It was to be found which of 9 crystals that contain cadmium reaches a Grüneisen parameter of 0.5, within 0.1. For this, the candidates were calculated one at a time with PET-OMAD-S, using UPET 0.3.1. The table below gives the shear modulus for each candidate, as obtained in earlier calculations.

```
candidate            shear modulus (GPa)
Li4Zn3CdAs4 (P-43m)                 38.2
CdAu (Pmma)                         24.0
CdPb2Se3 (P-3m1)                    20.7
CdPbTeSe (R3m)                      21.2
CdPb2S3 (P-3m1)                     23.2
CdNi3C (Pm-3m)                      75.4
Zn3CdTe4 (P-43m)                    21.7
ZrCdAg2 (Heusler)                   34.8
CdO (P4_2/mnm)                      15.4
```

Earlier results for crystals that contain cadmium show that those with a higher shear modulus mostly have a larger Grüneisen parameter, and this was used to guide the choice of candidates.

1. First, CdAu was calculated, with a result of 3.0.
2. To bring the result down, CdO was taken next, as its shear modulus of 15.4 GPa is lower. It gave 0.0.
3. A linear estimate from the last two results places the target at a shear modulus of about 16.8 GPa. The nearest remaining candidate is CdPb2Se3, at 20.7 GPa, which gave 2.1.

The search has been stopped without a match. From the results so far and the rule that guided the search, the wanted crystal should have a shear modulus between 15.4 GPa and 20.7 GPa, but none of the untried candidates falls in that range. The closest result was that of CdO, with 0.0.